# Finding the biaxial strain in the (001) plane that gives Al5GaAs6 (Pmm2) a chosen strain normal to the plane

The aim is to find the biaxial strain in the (001) plane at which Al5GaAs6 (Pmm2) has a strain normal to the plane of 2.70 %, within 0.30 %. The runs use PET-OMat-S+D3(BJ) in UPET. The possible settings are -3, -1.5, +1.5 and +3 %. Values between them were not calculated.

The first run is made at +3 %. The result is -3.15 %.

The result so far was too low. Since a crystal that is stretched in a plane usually gets thinner across it, the next run used +1.5 %. It gave -1.55 %.

A straight line through the last two runs reaches the target at about -2.5 %. The nearest available setting is -3 %. It gives 2.91 %.

This is close enough to the target. The search took three runs in all.